This section records a search among 12 crystals of space group C2/m that contain sulfur for one with a Debye temperature of 268.6 K, within 9.0 K. Each candidate was calculated in turn with MACE-MPA-0 in MACE.

The mean atomic mass of each candidate is already known and is listed below.

| candidate | mean atomic mass (u) |
|---|---|
| MgS2 | 29.5 |
| Ca6Ge2SO | 43.4 |
| K2LaLuS4 | 65.0 |
| Li2ScAsS4 | 32.7 |
| Rb2LaLuS4 | 76.6 |
| Sc2Ti2S7 | 37.3 |
| Sn4TeSeS2 | 93.2 |
| Ta2S5 | 74.6 |
| Cs8TeSeS2 | 111.2 |
| Na2LaLuS4 | 61.0 |
| Ge4TeSeS2 | 70.2 |
| MgFeS2O8 | 22.7 |

For crystals of space group C2/m that contain sulfur, earlier results indicate that a higher mean atomic mass mostly goes with a smaller value of Debye temperature, and I chose the candidates with this in mind.

My first calculation was for MgS2. The result is 365.9 K.

The result lies above the target, so the next candidate was Na2LaLuS4, with a higher mean atomic mass of 61.0 u. Its result is 269.0 K.

So this is the crystal that the search was meant to find, reached after two runs.